Among 15 films that contain lead, the aim is an ionisation energy of 4.79 eV within 0.07 eV. Candidates are calculated one after another with PBEsol in GPAW.

Listed below is the band gap for each candidate, as found in earlier calculations.

| candidate | crystal structure | film | band gap (eV) |
|---|---|---|---|
| Pb3Te2Se(110) | I4/mmm | 9.5 Å | 0.61 |
| Pb2P2S7(001) | C2 | 21.8 Å | 1.90 |
| SnPbOF2(100) | Pmmn | 11.9 Å | 2.44 |
| PbCl2(110) | fluorite | 9.8 Å | 3.37 |
| CsPbI3(010) | Pnma | 7.1 Å | 2.47 |
| YVPb2O6(010) | Amm2 | 9.3 Å | 2.32 |
| Ti3Pb2O8(110) | C2/m | 16.0 Å | 1.91 |
| BaSnPbO4(001) | – | 13 Å, Pb at the surface | 2.32 |
| Pb2TeS(11-20) | P3m1 | 6.5 Å | 0.46 |
| SnPb2S3(001) | Immm | 12.4 Å | 0.58 |
| CdPbTeSe(11-20) | R3m | 8.5 Å | 0.83 |
| Pb6TeSe2S3(100) | C2/m | 19.2 Å | 0.15 |
| PbS(110) | rock salt | 8.3 Å | 1.23 |
| PbTe(110) | rock salt | 13.7 Å | 0.67 |
| SrPbF4(11-20) | R-3m | 6.2 Å | 4.34 |

Among films that contain lead, a larger band gap has mostly gone with a higher ionisation energy in earlier results, and the search uses this as a guide.

Starting with BaSnPbO4(001), the calculation gives 5.19 eV. With the value above the target, Pb2P2S7(001) is tried next for its smaller band gap of 1.90 eV. The result is 5.77 eV. The result for Pb2P2S7(001) moved away from the target, against the rule of thumb, so the band gap is not all that counts. The search continues. For Pb2TeS(11-20), chosen for its smaller band gap of 0.46 eV after a result that was too high, the calculation gives 4.64 eV. According to a straight line through the last two results, the target corresponds to a band gap near 0.65 eV. PbTe(110), whose band gap of 0.67 eV is closest among those left, yields 4.73 eV. With this crystal found, the search is complete after four runs.